Among 9 crystals of space group P3_121, one with a band gap of 4.533 eV (tolerance 0.300 eV) is sought. Candidates are calculated one after the other with G0W0@PBE in VASP 6.6.1. The geometries were taken from an earlier relaxation with PBEsol. Each candidate's mean atomic mass, which is known beforehand, is given below.

| candidate | mean atomic mass (u) |
|---|---|
| CO2 | 14.67 |
| HgTe | 164.09 |
| HfO2 | 70.16 |
| SiSe2 | 62.01 |
| ZnF2 | 34.46 |
| BeCl2 | 26.64 |
| GeO2 | 34.88 |
| BeF2 | 15.67 |
| CdF2 | 50.14 |

Among crystals of space group P3_121, a higher mean atomic mass has mostly gone together with a smaller band gap in earlier results. The search uses this as a guide. We start with HgTe, which gives 0.643 eV. To bring the value up, we go to a lower mean atomic mass. The candidate SiSe2, at 62.01 u, gives 2.369 eV. The result lies below the target. We therefore move to a lower mean atomic mass and calculate GeO2 (34.88 u), which yields 5.966 eV. Following a straight line through the last two results, the target should lie near a mean atomic mass of 45.69 u. The closest remaining candidate, CdF2 at 50.14 u, gives 4.343 eV. This crystal is the one sought, and the search ends with four runs in total.